**Finding the pressure that gives Si (Cmcm) the wanted lattice parameter a**

Which pressure gives Si (Cmcm) a lattice parameter a of 3.752 Å, within 0.006 Å? Calculations with PBE in CP2K settle this. We pick the answer from 0, 2, 4, 6 and 8 GPa, because those are the only settings we can run.

The first run, at 0 GPa, gives 3.846 Å. With the value too high, we turn to 4 GPa, because pressure usually shortens the lattice parameters. This run gives 3.783 Å. The linear estimate from the last two runs points to about 6.0 GPa, so we run the nearest setting, 6 GPa, and get 3.756 Å. That is within the tolerance, so no further runs are needed.

All runs from this page appear in the following table in the order in which they were made.

```
pressure (GPa)  a (Å)
0               3.846
4               3.783
6               3.756
```